**Finding the strain along [001] under uniaxial stress at which YGaIn2N4 (Pm) reaches a given mean nearest-neighbour distance**

We want to find the strain along [001] under uniaxial stress that brings the mean nearest-neighbour distance of YGaIn2N4 (Pm) to 2.0820 Å, with a tolerance of 0.0004 Å, using PBEsol calculations in SIESTA. Only the settings -2, -1, 0, +1 and +2 % are open to calculation, so the search proceeds over this list alone.

A first calculation at 0 % yields 2.0799 Å.

So far the value is too low. Since stretching a crystal usually moves its atoms apart, the next setting should lie on the side that corrects this, and we therefore try +1 %, which gives 2.0820 Å.

That is close enough to 2.0820 Å to meet the tolerance, and the search is therefore finished.